## Adjustment of share of Cl replaced by Br to a target lattice parameter a in Mg4AsCl5 (P-62m)

For Mg4AsCl5 (P-62m), the share of Cl replaced by Br is sought at which the lattice parameter a equals 7.66 Å within a tolerance of 0.02 Å. The calculations use PBEsol in VASP. At settings other than 0, 60, 80 and 100 %, no runs could be done.

The calculation at 0 % serves as a starting point and gives 7.48 Å. At the outermost setting the first result falls short of the target. The remaining candidates all lie on one side of it, so 80 % follows, with the result 7.66 Å. Since this value satisfies the tolerance, the search terminates after two runs.